Among 11 crystals of space group P3m1 that contain lead, one with an elastic constant C12 of 48.96 GPa to within 1.00 GPa is sought. Candidates are calculated one after another, using SevenNet-l3i5 in SevenNet.

Earlier calculations give the following values of mean nearest-neighbour distance for the candidates.

```
candidate   mean nearest-neighbour distance (Å)
HgPbTe2                                   2.964
Si7Ge4PbC4                                2.082
Si2Sn3Pb3                                 2.771
Ge3Pb                                     2.579
CdHg2PbSe4                                2.741
CdPbTe2                                   2.945
ZnPbTe2                                   2.798
Ge3Sn4Pb                                  2.706
Si7PbC8                                   1.918
Si3Pb4C                                   2.506
Si11Pb                                    2.406
```

The selection relies on a trend seen in earlier results for crystals of space group P3m1 that contain lead: a larger mean nearest-neighbour distance mostly accompanies a lower elastic constant C12.

For the first candidate, CdHg2PbSe4, the elastic constant C12 comes out as 30.72 GPa. With the value too low, the next choice is Ge3Pb, whose mean nearest-neighbour distance of 2.579 Å is smaller. The calculation gives 38.20 GPa. A straight line through the last two results places the target at a mean nearest-neighbour distance of about 2.346 Å. Of the remaining candidates, Si11Pb comes closest, at 2.406 Å, and gives 48.98 GPa. The target of 48.96 GPa is met by Si11Pb, which gives 48.98 GPa.